I looked for the biaxial strain in the (0001) plane at which the minimum direct gap of GaIn3Se3S (P3m1) hits 0.82 eV (tolerance 0.03 eV), using revPBE+D3(BJ) in GPAW. The crystal structures used here were relaxed with PBE+D3(BJ) first. Runs are only available at -1.5, -0.75, 0, +0.75 and +1.5 %.

Starting at 0 %: 0.54 eV. That falls short, and the direction isn't clear from one run. At +0.75 % I get 0.40 eV.

A linear estimate from the last two runs points to about −1.50 %, so I ran the nearest setting, −1.5 %: 0.83 eV. This is within the tolerance, and the search is done.

The table lists every run from above in the order it was made.

```
strain (%),minimum direct gap (eV)
0,0.54
0.75,0.40
-1.5,0.83
```